For Ba2HfTiO6 (P4/mmm), we search for the strain along [110] under uniaxial stress that gives a minimum direct gap of 1.898 eV, with a tolerance of 0.005 eV. The calculations use PBEsol in VASP. The settings we are able to run are -3, -2, -1 and 0 %, and no others.

The first run, at -3 %, gives 1.855 eV. The first run, at the outermost setting, gave a value that is too low. With that, the search can only move in one direction. Next comes -2 %, with a result of 1.897 eV. This is within the tolerance of the target, so the search stops here.